To find the biaxial strain in the (001) plane at which Nb3Rh (Pm-3n) has a density of 9.695 g/cm³ (within 0.020 g/cm³), I did a series of PET-OMAD-S runs with UPET 0.3.1. The calculations can only be run at -1.6, -0.8, 0, +0.8 and +1.6 %.

I started at 0 %, which gave 9.497 g/cm³. So far the value had come out too low. As stretching a crystal usually lowers its density, the sensible next step was −0.8 %, and that run gave 9.596 g/cm³. Fitting a straight line to the last two runs points to about −1.60 %. The run at −1.6 %, as close to that as the settings allow, gave 9.695 g/cm³. That falls within the tolerance, so no further runs were needed.